Searching crystals that contain germanium for a set effective electron mass

Which of 10 crystals that contain germanium had an effective electron mass of 0.338 mₑ, within 0.010 mₑ? We calculated one candidate after another with r2SCAN in VASP.

The band gap of each candidate was known from earlier calculations:

```
candidate              band gap (eV)
Mg8Si3Ge (Pm-3m)                0.32
TiGeO4 (P-4m2)                  2.70
Zr2Hf4SiGeO16 (P-4m2)           4.42
Cs2GeH6 (Fm-3m)                 1.95
MgCdGe2As4 (I-4)                0.70
Si2GeSnO8 (Imm2)                3.48
ZnGeO2 (Cmmm)                   0.74
Ge4Se7S (C2)                    2.05
SiGeSnO6 (P2)                   3.60
BaCaGe2H4O8 (I-4)               4.84
```

For crystals that contain germanium, a larger band gap had mostly come with a larger effective electron mass in earlier results, so the search followed that trend.

1. The first candidate was BaCaGe2H4O8, with an effective electron mass of 0.431 mₑ.
2. The value exceeded the target, so we moved to a smaller band gap and took Zr2Hf4SiGeO16 (4.42 eV), which gave 0.557 mₑ.
3. For Zr2Hf4SiGeO16, the value went the wrong way, which showed that the band gap was not the only factor. We carried on. Since the result was too high, we chose Si2GeSnO8, with a smaller band gap of 3.48 eV. It gave 0.329 mₑ.

It met the target of 0.338 mₑ, so no further crystals were examined.